# Matching a wanted minimum direct gap within crystals that contain sulfur

Among 11 crystals that contain sulfur, one with a minimum direct gap of 3.5 eV (tolerance 0.1 eV) is sought. Each candidate is calculated separately, revPBE in PySCF 2.15.1. The calculations used structures previously relaxed with PBEsol.

Known mean atomic mass of each candidate:

| candidate | structure | mean atomic mass (u) |
|---|---|---|
| ZnS | zinc blende | 48.72 |
| K2S3 | Cmc2_1 | 34.88 |
| CaSO4 | F-43m | 22.69 |
| BaS2 | Cmcm | 67.15 |
| CaS | rock salt | 36.07 |
| Sb3AsS3 | R3m | 76.63 |
| BaS | rock salt | 84.70 |
| Bi3AsS3 | R3m | 114.01 |
| Pb2SeS | R-3m | 131.36 |
| Zn2GaAgS4 | Pmn2_1 | 54.57 |
| Tl3AsS3 | R3m | 112.03 |

The choice of candidates follows a trend seen earlier for crystals that contain sulfur. Those with a higher mean atomic mass mostly have a smaller minimum direct gap.

ZnS is calculated first and gives 2.3 eV. To bring the value up, CaSO4 is chosen for its lower mean atomic mass (22.69 u). Result: 5.4 eV. Drawing a straight line through the last two results gives about 38.64 u for the mean atomic mass. Of those left, CaS (36.07 u) is nearest: 3.5 eV. This crystal matches the target within the tolerance, which ends the search after three runs.